The task is to find the biaxial strain in the (110) plane that gives NaCl (rock salt) a maximum zone-centre phonon frequency without LO shift of 148.77 cm⁻¹. The result may differ from the target by 0.80 cm⁻¹. Each run uses PBE in Quantum ESPRESSO 7.5. The only settings that can be computed are -1.2, 0, +1.2 and +2.4 %.

A first calculation at 0 % yields 151.31 cm⁻¹. The value so far is too high. The direction of change is not yet known. A run at -1.2 % is made to find it. It gives 167.83 cm⁻¹. The value moved away from the target. We therefore try +1.2 %, in the opposite direction. This gives 150.25 cm⁻¹. The direction was right, but the step was too short. We go further, to +2.4 %. This gives 148.36 cm⁻¹. That meets the target of 148.77 cm⁻¹. No further runs are needed.